Runs with PBEsol in VASP 6.6.1 are used to pin down the pressure at which the density of AlIr (CsCl type) equals 13.88 g/cm³, to within 0.02 g/cm³. For reference, the available settings are 0, 2, 4, 6 and 8 GPa, and no others.

Starting at 2 GPa, the result is 13.71 g/cm³.

6 GPa was chosen next because pressure raises the density and the last value was too low. It comes out at 13.92 g/cm³.

Since the results at 2 GPa and 6 GPa bracket the target, we try 4 GPa, which lies between them, and get 13.82 g/cm³.

Search ends without a match. The target of 13.88 g/cm³ falls between the results for 4 GPa and 6 GPa, adjacent settings, and both miss by more than the tolerance. Best available: 6 GPa, giving 13.92 g/cm³. Linear interpolation puts the target at roughly 5.2 GPa.